The aim was a work function of 5.83 eV for VO2 (rutile), to within 0.01 eV, by adjusting the thickness of a film with (100) faces. The calculations used PBE in VASP. The available settings are limited to 4.6, 6.9, 9.2 and 11.5 Å, so the answer has to be taken from among these.

At 9.2 Å, the calculation gives 5.80 eV. This falls short of the target. To find out which direction raises it, a second run at 6.9 Å was made, giving 5.78 eV. Reversing the direction, the calculation at 11.5 Å yielded 5.82 eV. That is close enough to the target of 5.83 eV, and the search concludes after three runs.

All of the runs discussed so far are collected in the following table, in the sequence in which they were performed.

```
thickness (Å)  work function (eV)
9.2                          5.80
6.9                          5.78
11.5                         5.82
```